Picking one of the crystals of space group P3m1 by its volume per atom

We want to find, among 8 crystals of space group P3m1, one whose volume per atom is 11.03 Å³ to within 0.40 Å³. Each candidate is calculated in turn with PET-OMat-S in UPET.

For guidance, the table below gives the known mean atomic mass of each candidate.

```
candidate	mean atomic mass (u)
ZrTiTaN3	60.3
Ga2InAs3	79.8
Ga4SbAs3	78.2
In2PN	68.7
Hg2TeS	140.2
Fe6SiGe2Sn3	72.0
Mn3Ni2PtSb3	93.6
Ta4PtSnC4	108.6
```

Since earlier results for crystals of space group P3m1 show that those with a higher mean atomic mass mostly have a larger volume per atom, we let the mean atomic mass guide which candidate comes next. The first candidate is Ga2InAs3, and its volume per atom comes out as 25.78 Å³. The target lies below this value. The next crystal should have a lower mean atomic mass, and ZrTiTaN3, at 60.3 u, is chosen. Its result is 10.84 Å³. With this result the search is complete, as this crystal is the one we set out to find.